Out of 9 crystals of two elements, the aim was to find one with a volume per atom of 22.8 Å³, allowing 0.5 Å³. Candidates were calculated one after another with PBE in the unnamed code.

The known mean atomic mass of each candidate is given below.

<table>
<tr><th>candidate</th><th>mean atomic mass (u)</th></tr>
<tr><td>HfC (P3m1)</td><td>95.25</td></tr>
<tr><td>MgO (P-1)</td><td>20.15</td></tr>
<tr><td>B2As (C2/m)</td><td>32.18</td></tr>
<tr><td>Be7Te (P-6)</td><td>23.84</td></tr>
<tr><td>AlNi (R-3m)</td><td>42.84</td></tr>
<tr><td>B5P (C2/m)</td><td>14.17</td></tr>
<tr><td>Pd2S (Pnnm)</td><td>81.63</td></tr>
<tr><td>GeCl5 (P4/mmm)</td><td>41.65</td></tr>
<tr><td>BiN (Pmm2)</td><td>111.49</td></tr>
</table>

The choice was guided by earlier results for crystals of two elements: among them, a higher mean atomic mass mostly came with a larger volume per atom. Starting with Pd2S, we found a volume per atom of 16.2 Å³. Since the value was below the target, the search moved to a higher mean atomic mass with BiN, at 111.49 u, which gave 22.8 Å³. This crystal met the target within the tolerance, and the search ended after two runs.